## PtSnS4 (P3m1): volume per atom controlled by strain along [11-20] under uniaxial stress

At what strain along [11-20] under uniaxial stress does PtSnS4 (P3m1) have a volume per atom of 20.153 Å³, within 0.009 Å³? Calculations with PET-OMat-S+D3(BJ) in UPET answer this. Runs exist for -2.4, -1.6, -0.8 and 0 % only.

A first calculation at 0 % returns 20.218 Å³. At this point the value is too high. From physics, stretching a crystal usually gives it more volume, so -0.8 % comes next, with a result of 20.155 Å³. The search is complete after two runs, since the result lies within the tolerance.